### Which of the crystals that contain sodium has the minimum direct gap we are after

The question was which of 10 crystals that contain sodium has a minimum direct gap of 3.15 eV, within 0.20 eV. I calculated the minimum direct gap one candidate at a time with PBEsol in Quantum ESPRESSO 7.5. These calculations start from structures that had already been relaxed with PBE. For guidance I had the mean atomic mass of all candidates already, as in this table.

| candidate | mean atomic mass (u) |
|---|---|
| NaLiTa2O6 (R3) | 48.8 |
| NaLiNb2O6 (R3) | 31.2 |
| Na2MgC2O6 (R-3) | 17.3 |
| Na3CuBr4 (P-43m) | 56.5 |
| Na2TaNbO6 (R3) | 41.6 |
| NaZr2BiO6 (P4mm) | 51.0 |
| BaNaGaF6 (P312) | 38.2 |
| Na3CuCl4 (P-43m) | 34.3 |
| NaLiB2O4 (I-4) | 14.4 |
| NaYZr2O6 (Amm2) | 39.0 |

For crystals that contain sodium, previous results suggest that the mean atomic mass and the minimum direct gap mostly move in opposite directions. Candidates with a higher mean atomic mass should therefore have a smaller minimum direct gap, and I chose on that basis.

I started with BaNaGaF6, which gave 5.96 eV. The value was above the target. Going to a higher mean atomic mass meant Na3CuBr4, at 56.5 u, which gave 1.66 eV. Drawing a straight line through the last two points suggests a mean atomic mass of roughly 50.2 u. The closest remaining candidate is NaZr2BiO6, at 51.0 u, which gave 2.74 eV. A straight line through the last two results puts the target at a mean atomic mass of about 48.9 u. Of the candidates left, NaLiTa2O6 comes nearest (48.8 u), and it gave 3.34 eV. That puts it within the tolerance, so I stopped the search with this crystal.